Here is a search problem. Which of these 13 crystals that contain antimony has a Young's modulus of 28 GPa to within 4 GPa? We answer it with UPET at the PET-OMAD-S level, one candidate after another.

For each candidate, the mean nearest-neighbour distance is known from earlier calculations and is shown in the table.

| candidate | structure | mean nearest-neighbour distance (Å) |
|---|---|---|
| Sc4AlInSb6 | Cm | 2.765 |
| Hf3Sb2S3 | P-62m | 2.601 |
| CsSb2 | cubic Laves | 3.453 |
| GaSbP6 | R3m | 2.314 |
| GaBSbP | R3m | 2.131 |
| Si3Sb4 | P6_3/m | 2.626 |
| KNa3Mg4Sb4 | I4mm | 3.017 |
| Ba2Sb | I4/mmm | 3.530 |
| Al3In3Sb5P | Pm | 2.622 |
| Al2Ga2InSb4As | C2 | 2.620 |
| Ca2AlSb | Amm2 | 2.985 |
| Y2SbP | P4/mmm | 2.942 |
| IrSbS | P2_13 | 2.459 |

This trend holds for crystals that contain antimony in earlier results: a larger mean nearest-neighbour distance mostly comes with a lower Young's modulus. It helps us decide which candidate to try.

As a first try we take GaSbP6. The calculated Young's modulus is 82 GPa. That's above the target. Next is Sc4AlInSb6, whose mean nearest-neighbour distance is larger at 2.765 Å, and it gives 17 GPa. A linear estimate from the last two results suggests a mean nearest-neighbour distance of roughly 2.689 Å. We take Si3Sb4, whose mean nearest-neighbour distance of 2.626 Å is nearest, and get 27 GPa. The result is close enough, so the search can stop here with this crystal.